This part concerns Al2AsP (P3m1). Using SevenNet-0 calculations in SevenNet 0.13.0, I search for the biaxial strain in the (11-20) plane at which its density is 3.16 g/cm³, give or take 0.01 g/cm³. I can only run calculations at the following settings: -4.5, -3, -1.5 and 0 %.

My first calculation was at −3 %. The result is 3.10 g/cm³.
The value so far was too low. Since stretching a crystal usually lowers its density, I moved to −4.5 %, on the side this points to, and obtained 3.15 g/cm³.
This is within the tolerance, so I stopped the search after two runs.